### Which strain along [010] under uniaxial stress gives ZnCdSeS (Pmc2_1) the band gap we want

You want to know what strain along [010] under uniaxial stress brings the band gap of ZnCdSeS (Pmc2_1) to 2.769 eV, give or take 0.007 eV. I find out with PBE0@PBE in GPAW 26.7.0. For the structures, I rely on relaxations done with PBEsol before the present calculations. The available runs cover -1.2, 0, +1.2 and +2.4 %, with nothing in between.

The first run, at 0 %, gives 2.754 eV. Too low so far, and one point does not show which way to move. A second run at +1.2 % gives 2.714 eV. That step takes me further from the target. I go the other way to -1.2 % and get 2.790 eV. Although 2.769 eV falls between the results for the neighbouring settings -1.2 % and 0 %, neither of them comes within the tolerance, so the search ends without a match. Of the two, 0 % comes closest with 2.754 eV, and interpolating linearly between them puts the target near -0.5 %.